We want to find the biaxial strain in the (0001) plane at which Zn3SeS2 (P3m1) has a density of 4.37 g/cm³, within 0.01 g/cm³. The runs are done with PBEsol in GPAW 26.7.0. Keep in mind that calculations are available only at 0, +1.5, +3 and +4.5 %, so the answer has to be one of these settings.

A first run at 0 % gives 4.65 g/cm³.

So far the result is too high. Recall that stretching a crystal usually lowers its density. Following that, we try +1.5 % next and obtain 4.55 g/cm³.

Drawing a straight line through the last two results, we expect the target at about +4.2 %. The nearest setting we can use is +4.5 %, and it gives 4.37 g/cm³.

The result lies within the tolerance, and we are done.